Our aim is a crystal with a transverse speed of sound of 3.63 km/s, within 0.06 km/s, among 10 crystals of space group P2/m. We calculate candidates one after the other with PET-OMat-S in UPET.

The table shows the volume per atom of every candidate, taken from earlier calculations.

| candidate | volume per atom (Å³) |
|---|---|
| LiV2AgO4 | 12.47 |
| BaCaMg4Bi4 | 33.07 |
| HfNb2VN4 | 10.72 |
| CoPtRu2Si8 | 14.97 |
| BaSrMg4Sb4 | 32.02 |
| Fe7Co5Ni2 | 11.46 |
| FeNiPt2 | 13.78 |
| Mn2FeNi | 11.11 |
| Fe2Co2NiPd3 | 12.97 |
| Au3Pd2Pt2Rh | 16.13 |

The choice follows a trend from earlier results for crystals of space group P2/m: where the volume per atom is larger, the transverse speed of sound is mostly lower.

First we calculate Fe2Co2NiPd3 and obtain 2.83 km/s.

The last value lies below the target, so the next candidate needs a smaller volume per atom. We choose Mn2FeNi (11.11 Å³), which gives 3.29 km/s.

To bring the value up, we take HfNb2VN4, a crystal with a smaller volume per atom of 10.72 Å³. The result is 3.63 km/s.

The result identifies this crystal as the one sought, which completes the search.